To find the biaxial strain in the (11-20) plane at which the density of AlP (wurtzite) comes to 2.252 g/cm³, give or take 0.007 g/cm³, I did a series of GFN1-xTB runs in tblite 0.8.0. The only settings available for runs are -3.6, -2.4, -1.2 and 0 %.

I started at 0 %, which gives 2.237 g/cm³. The result so far is too low. Since stretching a crystal usually lowers its density, I moved to -2.4 %, which gives 2.305 g/cm³. The runs at -2.4 % and 0 % bracket the target. At -1.2 %, which lies between them, the result is 2.272 g/cm³. Result of the search: no setting fits. 2.252 g/cm³ falls between the results for the neighbouring settings -1.2 % and 0 %, outside the tolerance of both. Closest is 0 % (2.237 g/cm³). A straight line through the two results crosses the target at about -0.5 %.